### Choosing among crystals of four elements by band gap

We search 11 crystals of four elements for a band gap of 3.53 eV, with a tolerance of 0.10 eV, calculating one candidate at a time with rSCAN in VASP. Structural relaxation was done beforehand, with PBEsol.

For every candidate, the mean atomic mass is already known and is given in the following table.

| candidate | structure | mean atomic mass (u) |
|---|---|---|
| RbLuMg4Sb4 | P2/m | 84 |
| BaSrCu4O4 | I-4m2 | 54 |
| Sr2NbAlO6 | P4/mmm | 39 |
| K2TeI3Br3 | R3m | 92 |
| Ga5InSb3As3 | Cm | 88 |
| MgZn2CdTe4 | Pm | 97 |
| Y2ScAlO6 | P-6m2 | 35 |
| AlGaIn2Sb4 | P-42m | 102 |
| GaAgSeS | I2_12_12_1 | 72 |
| Sr2HfTiO6 | Fm-3m | 50 |
| BaSrTi2O6 | Fm-3m | 42 |

Previous work on crystals of four elements shows that a higher mean atomic mass mostly comes with a smaller band gap, which gives us a sensible order in which to try the candidates.

For BaSrCu4O4, the first candidate, the calculated band gap is 1.92 eV. The result is below the target, so we move to a crystal with a lower mean atomic mass. We choose Sr2NbAlO6 (39 u), which gives 0.84 eV. The result for Sr2NbAlO6 moved away from the target, against the rule of thumb, so the mean atomic mass is not all that matters. The search continues. To bring the value up, we pick a crystal with a lower mean atomic mass: Y2ScAlO6, at 35 u. This gives 3.59 eV. The target of 3.53 eV is met within the tolerance, so this is the crystal we wanted.